We search 11 crystals of three elements for a volume per atom of 29.21 Å³, within 0.60 Å³, running PBE in the unnamed plane-wave code for one candidate at a time. Here are the candidates with their known mean atomic masses:

```
candidate  structure  mean atomic mass (u)
TiGaSe3       P4/mmm                  70.9
Nb2B3C        P4/mmm                  38.4
In2Te2O       P4/nmm                 100.2
Ti3PdSi         P4mm                  55.6
TaGaMo3     P6_3/mmc                 107.7
Ga3AlN4           Cm                  36.5
Sc2GaP3       P4/mmm                  42.1
SnPb3Se4      I4/mmm                 132.0
Al4Co3Ni      P4/mmm                  42.9
SrAl2O2       P4/mmm                  34.7
NbAl3N4        Pm-3m                  28.7
```

The choice is guided by earlier results for crystals of three elements, where a higher mean atomic mass mostly went along with a larger volume per atom.

The calculation for Ga3AlN4, our first candidate, gives a volume per atom of 11.48 Å³. Because the result is too low, SnPb3Se4 is calculated next. Its mean atomic mass of 132.0 u is higher, and it yields 29.53 Å³. The value is within the tolerance, so the search ends with this crystal after two runs.